## A target effective hole mass among crystals of four elements

Which of 13 crystals of four elements reaches an effective hole mass of 1.562 mₑ, within 0.050 mₑ? PBE calculations in Quantum ESPRESSO 7.5 test one candidate at a time. All crystal structures had been relaxed with another method, PBEsol, before these runs. Earlier calculations give the band gap of each candidate:

| candidate | structure | band gap (eV) |
|---|---|---|
| LaAl2BiO6 | I-42m | 2.6 |
| ZrPbBi2O6 | R32 | 1.1 |
| ScPb2SbO6 | P4/mmm | 2.3 |
| La8Te3Se3N4 | Pm | 0.7 |
| Pb3TeSeS | I4mm | 0.3 |
| HfTiPb2O6 | P4mm | 2.5 |
| Sc4AlGaN6 | Cm | 0.9 |
| Zn2Cd4SeS5 | P3m1 | 0.8 |
| ZrHf2SiO8 | I-4m2 | 4.3 |
| Li2TiSiO5 | P4/nmm | 3.4 |
| SiGe3Sn2N8 | Cm | 1.2 |
| LaSc2S4I | P4/mmm | 0.8 |
| Al2GaInO6 | P-3m1 | 2.7 |

The choice is guided by earlier results for crystals of four elements: a larger band gap has mostly come with a larger effective hole mass.

The first candidate, Zn2Cd4SeS5, gives 0.366 mₑ.

Since the result falls short of the target, the next candidate is chosen with a larger band gap. This is LaAl2BiO6, with a band gap of 2.6 eV, and its calculation yields 1.259 mₑ.

A straight line through the last two results puts the target at a band gap of about 3.2 eV. Of those left, Li2TiSiO5 comes nearest (3.4 eV) and gives 1.540 mₑ.

That matches the target of 1.562 mₑ, so this is the crystal sought, found after three runs.